## Screening crystals of space group I-42m for a target maximum atomic spin moment

Using VASP with PBE, 13 crystals of space group I-42m are screened one at a time for a maximum atomic spin moment of 3.2 μB, within 0.1 μB.

For each candidate, the density of states near the Fermi level is already known from earlier calculations:

| candidate | DOS within 0.2 eV of the Fermi level (states/eV per atom) |
|---|---|
| CaRu2PbO6 | 0.57 |
| NiCu2SnS4 | 0.68 |
| Ga2NiSe4 | 0.62 |
| CoCu2SiS4 | 0.30 |
| MnCu2SnSe4 | 0.19 |
| SrRu2PbO6 | 0.49 |
| BaSrRu2O6 | 0.44 |
| BaRu2PbO6 | 0.44 |
| FeCu2SnSe4 | 0.41 |
| AlFe6PN2 | 0.65 |
| MnAu4O4 | 0.41 |
| CrCu2SnS4 | 0.38 |
| Ga2FeSe4 | 0.28 |

Within crystals of space group I-42m, the density of states near the Fermi level and the maximum atomic spin moment have tended to move in opposite directions: those with a higher density of states near the Fermi level mostly have a smaller maximum atomic spin moment. This informs the choice.

The first candidate is NiCu2SnS4, and its maximum atomic spin moment comes out as 0.6 μB. Next, CoCu2SiS4, picked for its lower density of states near the Fermi level of 0.30 states/eV per atom because the last value was too low. It returns 2.1 μB. Too low. Moving to a lower density of states near the Fermi level, the next candidate is MnCu2SnSe4 (0.19 states/eV per atom), which gives 4.1 μB. A straight line through the last two results puts the target at a density of states near the Fermi level of about 0.24 states/eV per atom. Of the remaining candidates, Ga2FeSe4 comes nearest (0.28 states/eV per atom), and it gives 3.2 μB. That matches the target of 3.2 μB, and the search ends after four runs.